### Search over biaxial strain in the (110) plane for a target strain normal to the plane of AlN (zinc blende)

This section determines the biaxial strain in the (110) plane for which AlN (zinc blende) has a strain normal to the plane of −0.410 %, with a tolerance of 0.090 %. The calculations were done with UPET at the PET-OMAD-S level. Settings other than -1.6, -0.8, +0.8 and +1.6 % cannot be run.

At −0.8 %, the calculated value is 0.432 %.
Given that the present value is too high and that a crystal that is stretched in a plane usually gets thinner across it, the appropriate next setting is +1.6 %. It gives −0.794 %.
A straight line through the last two points meets the target at about +0.85 %, so the next run is at +0.8 %, the nearest available setting. It gives −0.420 %.
The result is within the tolerance, so no further runs are needed. Total: three runs.